# Biaxial strain in the (001) plane required for a given density of LaTiO3 (cubic perovskite)

At which biaxial strain in the (001) plane does LaTiO3 (cubic perovskite) attain a density of 6.545 g/cm³, within 0.020 g/cm³? The question was addressed by a series of r2SCAN calculations in VASP 6.6.1. Runs can be carried out at -2.4, -1.2, 0, +1.2 and +2.4 % and at no other settings.

Starting at 0 % gave 6.395 g/cm³. As the result is too low and stretching a crystal usually lowers its density, the search was moved accordingly. With −1.2 %, 6.482 g/cm³ was obtained. Joining the last two results by a straight line puts the target at roughly −2.1 %. At −2.4 %, the nearest available setting, the result was 6.581 g/cm³. Neither −2.4 % nor −1.2 % gives a result within the tolerance of the target, although 6.545 g/cm³ lies between the two. No further settings are available between them. The best result is 6.581 g/cm³, obtained with −2.4 %, and the target corresponds to about −2.0 % on a straight line between the two results.